### Selecting among crystals of space group P-6m2 that contain nitrogen by density

The aim here is to find which of 9 crystals of space group P-6m2 that contain nitrogen has a density of 2.443 g/cm³ within 0.100 g/cm³, calculating the density with rev-vdW-DF2 in CP2K 2026.2 for one candidate at a time.

Each candidate's mean atomic mass, available before the search, appears in the table below.

```
candidate  mean atomic mass (u)
Ga2PN                     46.11
ScNbI2N2                  69.95
Al2B2SbN3                 29.92
CaLuH2N                   46.21
Ta4WN5                    97.77
In2PN                     68.66
CaYH2N                    29.00
B2PN                      16.65
Al2PN                     24.74
```

The choice of candidates was guided by a trend seen earlier for crystals of space group P-6m2 that contain nitrogen: where the mean atomic mass is higher, the density is mostly higher as well.

Starting with CaLuH2N, the calculation yields 3.827 g/cm³. Being too high, the result leads to Al2B2SbN3, a candidate with a lower mean atomic mass of 29.92 u. Its calculation gives 3.470 g/cm³. To bring the value down, the search moves to a lower mean atomic mass and takes Al2PN (24.74 u), which gives 2.451 g/cm³. This is the crystal that was sought, and the search ends here.